A search among crystals that contain beryllium for a given shear modulus

Which of 11 crystals that contain beryllium has a shear modulus of 66.8 GPa, within 3.0 GPa? The shear modulus is calculated for one candidate at a time, with MACE-MPA-0 in MACE. Earlier calculations report the volume per atom for all candidates. The values are collected in the following table.

```
candidate          volume per atom (Å³)
BeAg2PbSe4 (I-4)                   25.7
VBeN2 (P6_3/mmc)                    7.6
CrBeN2 (P6_3/mmc)                   7.3
BeTe (wurtzite)                    23.4
BeAg2SnSe4 (I-4)                   25.0
BeAl2O4 (P2_1/m)                   10.6
Zn2BeHgTe4 (Pm)                    29.6
Be3HgTe2S2 (R3m)                   21.7
Be2Al3GaO8 (Pm)                    10.9
Be2GeSnSb4 (I-4)                   27.2
ZnBe3O4 (I-42m)                     8.2
```

Among crystals that contain beryllium, a larger volume per atom mostly goes with a lower shear modulus. This follows from earlier results and guides the search.

Be3HgTe2S2 is the first candidate. It gives 25.7 GPa. Since the value is too low, we move to a smaller volume per atom. The candidate is Be2Al3GaO8 (10.9 Å³), which gives 63.3 GPa. A straight line through the last two points suggests a volume per atom of about 9.9 Å³. The candidate left that comes nearest is BeAl2O4, with 10.6 Å³. It gives 67.8 GPa. The value fits the target within the tolerance. The search ends after three runs.